r2SCAN calculations in the unnamed code, one candidate at a time, are used to find which of 12 crystals that contain germanium has a transverse speed of sound of 1.99 km/s to within 0.10 km/s. Earlier calculations give the mean nearest-neighbour distance of each candidate:

```json
[
  {"candidate": "Si3Ge", "structure": "C2/m", "mean nearest-neighbour distance (Å)": 2.37},
  {"candidate": "HfNbGe2", "structure": "P4/mmm", "mean nearest-neighbour distance (Å)": 2.66},
  {"candidate": "GeO2", "structure": "P4_2/mnm", "mean nearest-neighbour distance (Å)": 1.88},
  {"candidate": "Re2SiGe", "structure": "P2_1", "mean nearest-neighbour distance (Å)": 2.42},
  {"candidate": "Ti2GeSnO8", "structure": "Immm", "mean nearest-neighbour distance (Å)": 1.93},
  {"candidate": "MnCoIrGe", "structure": "F-43m", "mean nearest-neighbour distance (Å)": 2.57},
  {"candidate": "ReGe2", "structure": "C2/m", "mean nearest-neighbour distance (Å)": 2.54},
  {"candidate": "Ge3C", "structure": "P-4m2", "mean nearest-neighbour distance (Å)": 2.17},
  {"candidate": "Cu4SiGeTe6", "structure": "Cm", "mean nearest-neighbour distance (Å)": 2.55},
  {"candidate": "In4GeSb2Se", "structure": "I-42m", "mean nearest-neighbour distance (Å)": 2.70},
  {"candidate": "Co2SiGe", "structure": "P2_1", "mean nearest-neighbour distance (Å)": 2.32},
  {"candidate": "ThRu2Ge2", "structure": "I4/mmm", "mean nearest-neighbour distance (Å)": 2.61}
]
```

The choice of candidates follows a trend seen earlier for crystals that contain germanium. Those with a larger mean nearest-neighbour distance mostly have a lower transverse speed of sound.

The first candidate is HfNbGe2. Its transverse speed of sound comes out as 2.59 km/s. Above target. Next is In4GeSb2Se, with a larger mean nearest-neighbour distance of 2.70 Å: 2.00 km/s. This crystal matches the target within the tolerance, which ends the search after two runs.